Which of 10 crystals that contain oxygen has a Young's modulus of 169 GPa, within 7 GPa, is determined by calculating the Young's modulus of one candidate at a time with SevenNet-l3i5 in SevenNet.

Earlier calculations give the following values of formation energy for the candidates.

```
candidate           formation energy (eV/atom)
Sr3MgNb2O9 (P-3m1)                     -2.8623
HfTiTa2O8 (Cmmm)                       -2.9397
La2AlGaO6 (R-3)                        -2.9905
Y3Al4GaO12 (R3)                        -3.0158
Zr2TiN2O (I4/mmm)                      -1.8907
LaLuSO2 (P3m1)                         -2.7852
Cs6IClO2 (P-6m2)                       -1.3348
La4B2NO4 (Cm)                          -2.3008
LaNbSi2O8 (I-4m2)                      -2.7555
CdSbO3 (R3)                            -1.2101
```

Within crystals that contain oxygen, earlier results associate a higher formation energy mostly with a lower Young's modulus, which guides the choice.

The first calculation, for La2AlGaO6, gives 206 GPa. As the result lies above the target, LaNbSi2O8 is chosen next for its higher formation energy of -2.7555 eV/atom. It yields 143 GPa. A linear estimate from the last two results puts the target near a formation energy of -2.8525 eV/atom. The nearest remaining candidate is Sr3MgNb2O9 (-2.8623 eV/atom), which yields 167 GPa. With this result the target of 169 GPa is met within the tolerance, and the search among the crystals ends here.